The task is to pick out, from 11 crystals of space group P3m1 that contain phosphorus, a crystal whose Debye temperature is 315 K within 10 K. Each candidate is calculated in turn with SevenNet-0, using SevenNet.

The table below lists the volume per atom for each candidate, taken from earlier calculations.

```
candidate	volume per atom (Å³)
Li3LaAsP	18.80
Al3P2N	17.03
Zr4Hf2P5C	17.39
Al2PN	14.90
In3SbAsP	30.69
Li3LaBiP	21.26
Li3LaSbP	20.65
Al4SbAs2P	24.26
AlIn2AsP2	25.38
In4As3P	28.68
EuZn2AsP	21.03
```

For crystals of space group P3m1 that contain phosphorus, earlier results suggest that the volume per atom and the Debye temperature mostly move in opposite directions: a larger volume per atom tends to mean a lower Debye temperature. I chose the candidates with this in mind.

The first calculation, for AlIn2AsP2, gave 258 K. That is too low, so the next candidate has a smaller volume per atom: Al4SbAs2P, with 24.26 Å³. It gave 315 K. That matches the target of 315 K within the tolerance, so this is the crystal I was looking for. It took two runs to find it.